This workflow searches 10 crystals of space group P6/mmm for one whose bulk modulus equals 174.78 GPa to within 4.00 GPa, calculating candidates one after another with PET-OMAD-S in UPET.

Each candidate's mean nearest-neighbour distance has been calculated before, and the table below summarizes these results.

```
candidate	mean nearest-neighbour distance (Å)
CdCu5	2.4818
Sn	3.0052
TaAl2	2.6431
HfBe5	2.2267
WO3	1.9044
WMoO6	1.8999
MgTi3B8	1.9497
Zr5Hf	2.9452
LaZn3Si2	2.6557
YB2	2.1559
```

Since, among crystals of space group P6/mmm, the bulk modulus has mostly been lower where the mean nearest-neighbour distance is larger, the workflow takes this into account when choosing the next candidate.

1. Beginning with HfBe5, the workflow obtains a bulk modulus of 117.85 GPa.
2. This is too low, so the next candidate should have a smaller mean nearest-neighbour distance. The choice is WMoO6, whose mean nearest-neighbour distance is 1.8999 Å, and it gives 170.82 GPa.

This crystal is therefore the one the search was looking for, and the search ends after two runs.